Among 14 crystals that contain indium, we looked for one with a shear modulus of 52 GPa, within 3 GPa. The shear modulus was calculated with SevenNet-0+D3(BJ) in SevenNet 0.13.0, candidate by candidate. The mean nearest-neighbour distance of every candidate was already known from earlier calculations. Here they are.

| candidate | structure | mean nearest-neighbour distance (Å) |
|---|---|---|
| GaIn3Se3S | P3m1 | 2.583 |
| In2CdO4 | spinel | 2.206 |
| In2SiGeO7 | Cm | 1.766 |
| ScInSiGeO7 | P1 | 1.761 |
| LuGa2InO6 | P-3m1 | 2.001 |
| Ga2InBiO6 | P-3m1 | 2.029 |
| AlGaIn2O6 | P-6m2 | 1.973 |
| AlInSi2O7 | C2/m | 1.701 |
| Ga3InS4 | P3m1 | 2.392 |
| AlGaInP3 | Cm | 2.385 |
| ScGaIn2O6 | R-3 | 2.042 |
| In2Sb2Te5Se | R3m | 2.965 |
| InSbTe2S | R3m | 2.858 |
| Al4GaInN6 | Pm | 1.914 |

The choice followed earlier results for crystals that contain indium. In these, the shear modulus was mostly lower where the mean nearest-neighbour distance was larger. A first calculation on In2SiGeO7 gave a shear modulus of 48 GPa. The result was below the target. We chose AlInSi2O7, whose mean nearest-neighbour distance was smaller at 1.701 Å. It gave 58 GPa. The result was above the target. We chose ScInSiGeO7, whose mean nearest-neighbour distance was larger at 1.761 Å. It gave 52 GPa. This was the crystal we were looking for. The search stopped.